To find the biaxial strain in the (100) plane at which ZnCu2GeS4 (Ama2) has a volume per atom of 19.33 Å³ (within 0.02 Å³), I ran PET-OMat-S calculations in UPET. We can run the calculations at -1.5, -0.75, 0, +0.75 and +1.5 % and at no other setting.

Starting at 0 %, the result is 19.45 Å³.

So far the value is too high. The next setting follows from the fact that stretching a crystal usually gives it more volume, which points to -0.75 %. Its result is 19.33 Å³. With this result inside the tolerance, the search is complete after two runs.